Selection by volume per atom among crystals that contain indium

The volume per atom of 11 crystals that contain indium is computed candidate by candidate at the PET-OMAD-S level in UPET 0.3.1 until a value of 26.83 Å³ within 0.80 Å³ is obtained.

Known values of the mean atomic mass are given for all candidates in the following table.

```
candidate,mean atomic mass (u)
Ca2YInTe5 (P2_1),102
KBaInP2 (P-4m2),71
AlGa2InAs4 (P-4m2),73
Al2GaInN4 (P-42m),37
AlIn (rock salt),71
ScInF6 (R-3),34
In2Ni3Se2 (R-3m),81
In2BBi2P (I-4m2),115
InOF (R-3m),50
GaInN2 (P-4m2),53
In4AsN3 (Pm-3m),72
```

The choice of candidates is guided by earlier results for crystals that contain indium, in which those with a higher mean atomic mass mostly show a larger volume per atom. The search begins with Al2GaInN4, for which a volume per atom of 11.85 Å³ is calculated. The value falls short of the target, so a candidate with a higher mean atomic mass is chosen. For In2Ni3Se2 (81 u), 16.58 Å³ is obtained. Since this result is too low, a crystal with a higher mean atomic mass is selected next: In2BBi2P, with 115 u, which gives 27.37 Å³. This result is within the tolerance, so this crystal was identified as the one sought.